This section locates the pressure at which the calculated band gap of Li2TaNbO6 (R-3) equals 2.718 eV, within 0.008 eV. All runs use PBE in SIESTA 5.4.2. No setting other than 0, 2, 4 and 8 GPa can be sampled.

The search begins at 0 GPa, with a result of 2.670 eV.
The first run used a setting at one end of the available range and gave a value below the target, so only settings on one side remain. The next run, at 4 GPa, gives 2.757 eV.
Linear estimation from the two latest runs gives about 2.2 GPa. The nearest available setting is 2 GPa, which returns 2.714 eV.
This value falls inside the tolerance, which concludes the search.